### Adjusting the biaxial strain in its plane to set the band gap of WS2 (single layer)

At which biaxial strain in its plane does the band gap of WS2 (single layer) reach 1.519 eV, within 0.040 eV? We answer this with a series of PBEsol calculations in CP2K. Runs were possible at 0, +1, +2 and +4 % and at no other settings, which limits the question to these points.

We begin at +4 %, which yields 1.064 eV.

With the first run at a limit of the range and its value too low, the search could move in one direction only. It turned next to +1 %, and the result was 1.795 eV.

A linear estimate from the last two runs points to about +2.1 %, so we run at +2 %, the closest available setting, and obtain 1.534 eV.

This meets the target of 1.519 eV within the tolerance, and the search stops.

Each run described in this section appears in the table below, arranged in the order in which it was made.

\begin{tabular}{lr}
\hline
strain (\%) & band gap (eV) \\
\hline
4 & 1.064 \\
1 & 1.795 \\
2 & 1.534 \\
\hline
\end{tabular}